Goal: among 13 crystals that contain aluminium, find one with a formation energy of −2.638 eV/atom (tolerance 0.100 eV/atom). Each candidate is calculated separately in VASP 6.6.1 at the PBE+U level.

The table below gives the volume per atom of the candidates as found in earlier calculations.

| candidate | structure | volume per atom (Å³) |
|---|---|---|
| Ba2Eu2Al5 | P6_3/mmc | 29.4 |
| Mn2AlO5 | Cmcm | 10.9 |
| EuAl2GeSn | Pnma | 25.4 |
| AlCo2F9 | C2 | 13.4 |
| KAl8Fe3O17 | Cm | 11.5 |
| KAlCoF6 | Imma | 14.5 |
| Gd2Al9RhIr2 | Cmcm | 17.0 |
| Gd2Al12Pt | P4/nbm | 19.5 |
| Eu2HoAlCo8 | P6_3/mmc | 15.4 |
| Eu2Al2Ga6Os | P4/mmm | 20.2 |
| AlFeAg2F7 | Imma | 13.5 |
| La3EuAl14Rh2 | Imm2 | 20.9 |
| EuAl2Fe3 | P6/mmm | 16.4 |

Among crystals that contain aluminium, a larger volume per atom mostly goes with a higher formation energy, according to earlier results. The choice follows this.

Run 1 is AlCo2F9. Result: −2.739 eV/atom.

To bring the value up, AlFeAg2F7 is chosen (volume per atom 13.5 Å³, larger). Result: −2.569 eV/atom.

Close enough to −2.638 eV/atom, so this crystal is the answer. Stopped after two runs.